Searching among crystals of space group C2/m that contain oxygen for a given maximum zone-centre phonon frequency without LO shift

Which of 14 crystals of space group C2/m that contain oxygen has a maximum zone-centre phonon frequency without LO shift of 469.3 cm⁻¹, within 9.0 cm⁻¹? To find out, the maximum zone-centre phonon frequency without LO shift is calculated with SevenNet-l3i5 in SevenNet for one candidate at a time.

Each candidate has a bulk modulus known from earlier calculations. These values appear in the following table.

\begin{tabular}{lr}
\hline
candidate & bulk modulus (GPa) \\
\hline
Mg4ZrHfO8 & 127 \\
Ca2Ge3O8 & 130 \\
Bi4PClO4 & 45 \\
ZrHf4O10 & 248 \\
In4PClO4 & 67 \\
InCuO & 60 \\
ScAlO3 & 154 \\
Mg4ZrSiO8 & 140 \\
LaScAu2O4 & 107 \\
Al2Ga2GeO8 & 158 \\
Ca2HfRuO6 & 169 \\
Sr2RuSnO6 & 156 \\
ZnSnO3 & 72 \\
NaLiAl2O4 & 136 \\
\hline
\end{tabular}

Among crystals of space group C2/m that contain oxygen, a higher bulk modulus has mostly gone together with a higher maximum zone-centre phonon frequency without LO shift in earlier results, and the search makes use of this.

1. A first calculation, for Al2Ga2GeO8, yields a maximum zone-centre phonon frequency without LO shift of 797.1 cm⁻¹.
2. This is too high, so a crystal with a lower bulk modulus comes next: Bi4PClO4, with 45 GPa. It gives 466.5 cm⁻¹.

This crystal is the one sought, and the search ends after two runs.